### Finding the volume per atom that gives Sn (bcc) the wanted pressure

We want the volume per atom at which Sn (bcc) has a pressure of -2.4 GPa, within 0.5 GPa. The calculations for this are done with revPBE in VASP. For this question, the runs are limited to 24.8, 25.926, 27.054, 27.205, 29.308 and 31.562 Å³. Other settings cannot be computed here.

We start at 24.8 Å³ and get 7.9 GPa.

So far the value is too high. Here some physics helps: a smaller volume means a higher pressure. Following that, we try 25.926 Å³ and get 4.8 GPa.

A linear estimate based on the last two runs points to about 28.54 Å³. At 29.308 Å³, the nearest available setting, the result is -1.4 GPa.

The last step went the right way but not far enough, so we go further, to 31.562 Å³. This gives -3.7 GPa.

The settings 29.308 Å³ and 31.562 Å³ are neighbours, and the target of -2.4 GPa lies between their results, but neither result is within the tolerance. The closest is 29.308 Å³, with -1.4 GPa. A straight line between the two results reaches the target at about 30.29 Å³.